The task is to find the pressure at which Co2Ir (CdI2 type) has a mean nearest-neighbour distance of 2.4910 Å, give or take 0.0030 Å. We use MACE-MPA-0 in MACE and try one setting after another. Only 0, 5, 10 and 20 GPa are available as settings for the runs, and any answer must be chosen from among them.

A first run at 10 GPa gives us 2.4745 Å.

Because the current value is too low, we need to push it the other way. Here a basic physical fact helps: pressure usually brings the atoms closer together. Following it, we choose 0 GPa and obtain 2.5074 Å.

If we draw a straight line through the two most recent results, it meets the target near 5.0 GPa. We therefore run at 5 GPa, the closest available setting, and get 2.4899 Å.

That is close enough to 2.4910 Å, so the answer is 5 GPa, where the value is 2.4899 Å. Altogether we needed three runs.

It helps to see the runs side by side, so the table that follows collects them in the order we ran them.

| pressure (GPa) | mean nearest-neighbour distance (Å) |
|---|---|
| 10 | 2.4745 |
| 0 | 2.5074 |
| 5 | 2.4899 |